### Finding the thickness of a film with (001) faces at which Na3AsS4 (P-42_1c) reaches a target minimum direct gap

For Na3AsS4 (P-42_1c), we look for the thickness of a film with (001) faces that gives a minimum direct gap of 1.79 eV within 0.03 eV. Each run is a calculation with PBEsol in VASP. The geometries entering these calculations come from an earlier relaxation with PBE. Each run must use one of the following settings: 7.2, 10.8, 14.4 and 18 Å.

The run at 18 Å serves as a starting point and gives 1.60 eV.

An extreme setting was tried first. Its result falls short of the target, which leaves settings on one side only. Next: 10.8 Å, with 1.79 eV.

The result falls within the tolerance, and the search stops after two runs.